Question: which of 14 crystals that contain hafnium reaches a mean nearest-neighbour distance of 2.559 Å, within 0.020 Å? I compute candidates one by one using MACE-MPA-0+D3(BJ) in MACE 0.3.16. For guidance, here is the mean atomic mass of each candidate, known beforehand.

```
candidate,structure,mean atomic mass (u)
MgScHfIn5O12,C2,50.69
Hf2SeS3,P3m1,88.69
HfTi2Pb3O9,Cm,69.32
ZrHfSeS3,P3m1,74.14
Ba2ZrHfO6,P4/mmm,64.04
CaSc2HfO6,P4/mmm,40.45
HfVO4,P-4m2,48.90
BaSrHf2O6,Imm2,67.79
ZrHfTi2O8,Cmm2,41.12
Ba3Hf2TiO9,P-3m1,64.06
HfTiAl4O10,Amm2,30.89
ZrHfSO,P3m1,79.44
HfTiPb2O6,Pmm2,73.68
HfCdCl6,R3,62.95
```

I rely on a trend from earlier results for crystals that contain hafnium: those whose mean atomic mass is higher mostly have a mean nearest-neighbour distance that is larger.

My first run is for BaSrHf2O6. The mean nearest-neighbour distance is 2.197 Å. That is too low, so I turn to a crystal with a higher mean atomic mass: Hf2SeS3, at 88.69 u. It gives 2.555 Å. This crystal meets the target, which ends the search after two runs.